Here the question is which crystal among 10 crystals of the Cu3Au type that contain ruthenium reaches a mean nearest-neighbour distance of 2.6652 Å, within 0.0030 Å. We calculate the mean nearest-neighbour distance candidate by candidate with PET-OMAD-S in UPET. To guide the choice, the table below lists the mean atomic mass of each candidate, which is already known.

| candidate | mean atomic mass (u) |
|---|---|
| Pd3Ru | 105.08 |
| HfRu3 | 120.42 |
| RhRu3 | 101.53 |
| PtRu3 | 124.57 |
| IrRu3 | 123.86 |
| Rh3Ru | 102.45 |
| TaRu3 | 121.04 |
| Ir3Ru | 169.43 |
| PdRu3 | 102.41 |
| Pt3Ru | 171.58 |

For crystals of the Cu3Au type that contain ruthenium, earlier results suggest that a higher mean atomic mass mostly goes with a larger mean nearest-neighbour distance. This trend helps us decide which candidate to try next.

Our first choice is HfRu3. Its mean nearest-neighbour distance is 2.7574 Å. Because the value is above the target, we look for a lower mean atomic mass and take RhRu3 (101.53 u). Its result is 2.6644 Å. This crystal is therefore the one we were looking for, and the search ends here.